The volume per atom of Ni3IrSi2Ge2 (Pm) is calculated at several values of biaxial strain in the (100) plane with PBE in SIESTA, until it reaches 14.401 Å³ to within 0.030 Å³. Calculations are available only at 0, +1.5, +3 and +4.5 %.

The first run, at +3 %, gives 14.165 Å³. At this stage the result is too low. It is known that stretching a crystal usually gives it more volume, so the search moved to +4.5 %, which gave 14.380 Å³. As this is within the tolerance around the target, the search ends.